We ask at which share of Si replaced by Sn the mean nearest-neighbour distance of Si (diamond) reaches 2.826 Å within 0.020 Å, and answer this with PET-OMAD-S calculations in UPET. We compute this quantity only at 0, 37.5, 62.5, 75 and 100 %.

Starting at 62.5 %, we obtain a value of 2.636 Å.
This is too low, and a single run does not show which way to go, so we add a second run at 37.5 %, which gives 2.465 Å.
Drawing a straight line through the two latest results places the target at about 90 %. At the nearest setting, 100 %, we find 2.827 Å.
This run satisfies the tolerance and completes the search.